Thickness of a hydrogen-capped film with (001) faces needed for a given minimum direct gap of Ge (diamond)

For Ge (diamond), the thickness of a hydrogen-capped film with (001) faces is adjusted until the minimum direct gap comes to 0.36 eV, within 0.07 eV. The minimum direct gap is calculated with PBE in GPAW 26.7.0. Runs are available only at 5.8, 10.1, 14.4 and 18.7 Å.

The search starts at 14.4 Å. The result is 0.55 eV. This is above the target. A second run at 5.8 Å is needed to see the trend. It gives 1.69 eV. The step went the wrong way, so the search turns back. The run at 18.7 Å gives 0.35 eV. No further runs are needed. The tolerance is met.

Each run described above appears in the table below. The order is the order of computation.

| thickness (Å) | minimum direct gap (eV) |
|---|---|
| 14.4 | 0.55 |
| 5.8 | 1.69 |
| 18.7 | 0.35 |